The aim is the share of N replaced by P at which the lattice parameter c of YSc3In2N6 (C2/m) comes to 6.4678 Å, within 0.0200 Å. The runs use LDA in SIESTA. The accessible settings are limited to 0, 33.3, 50, 83.3 and 100 %.

Starting at 33.3 %, the value is 6.5227 Å.

Above the target, and with one run the way to go is unclear. The run at 0 % gives 6.4683 Å.

That result meets the target of 6.4678 Å within the tolerance. The search stops after two runs.